Selection of a crystal by substitution energy from point defects in crystals that contain tantalum

The task was to identify which of 9 point defects in crystals that contain tantalum has a substitution energy of 1.494 eV within 0.100 eV. The substitution energy was computed successively for individual candidates with PBE in the unnamed code. Earlier calculations provide the change in volume per atom for all candidates, as summarised below.

```
candidate  crystal structure                      defect  change in volume (%)
TaW3Si8               I4/mmm  Bi-doped, cell of 24 atoms                  4.11
Ta2SiGe                 Imm2  Sb-doped, cell of 32 atoms                  1.74
TaSiC2                  P3m1  Al-doped, cell of 48 atoms                  0.59
Na2TaNbO6                 R3   N-doped, cell of 30 atoms                  0.80
HfTa2C3                 Immm   V-doped, cell of 30 atoms                 −0.96
TaNbC2                 P-6m2   V-doped, cell of 32 atoms                 −1.16
TaV4Cr                 F-43m  Zr-doped, cell of 24 atoms                  1.20
Zr2Ta5C7                R-3m   P-doped, cell of 42 atoms                  2.28
Ta2Nb3N5               P-6m2  Ti-doped, cell of 40 atoms                 −0.52
```

For point defects in crystals that contain tantalum, earlier results indicate that the substitution energy is mostly higher where the change in volume per atom is larger. The search made use of this relation. The search started with V-doped TaNbC2, whose substitution energy comes out as 0.349 eV. Since the result is too low, Ti-doped Ta2Nb3N5, whose change in volume per atom is larger at −0.52 %, was calculated next, giving −0.513 eV. The result for Ti-doped Ta2Nb3N5 runs counter to the rule of thumb, and the change in volume per atom therefore cannot be the only consideration. As the result falls short of the target, we turned to a crystal with a larger change in volume per atom, namely Sb-doped Ta2SiGe (1.74 %), which yields 1.348 eV. Fitting a straight line to the last two points, the target corresponds to a change in volume per atom near 1.92 %. P-doped Zr2Ta5C7, at 2.28 %, is the nearest candidate left and yields 1.443 eV. With the tolerance met, this crystal is identified as the one sought.